Volume per atom of NbMoN2 (Imm2) as a function of biaxial strain in the (001) plane

At which biaxial strain in the (001) plane does NbMoN2 (Imm2) reach a volume per atom of 10.47 Å³, within 0.03 Å³? Runs with PBEsol in VASP answer this. The available settings are -1.5, 0, +1.5 and +3 %, and no others can be run.

Starting at 0 %: 10.26 Å³.

Current result: too low. Because stretching a crystal usually gives it more volume, +1.5 % is the setting to try next. The run gives 10.48 Å³.

The target is met within tolerance after two runs. No further runs.

An interpolation puts exactly 10.47 Å³ at roughly +1.43 %.